The goal is a minimum direct gap of 1.82 eV for GaP (zinc blende), within 0.01 eV, by adjusting the biaxial strain in the (001) plane. The runs below were done with PBEsol in VASP. The set of settings is fixed at 0, +0.5, +1 and +1.5 %, and runs outside that set are not possible.

At +1 % the result is 1.66 eV. Too low so far. To see which way the value moves, a second run at 0 % is needed, and it gives 1.82 eV. That is within tolerance of the target, so the search stops here.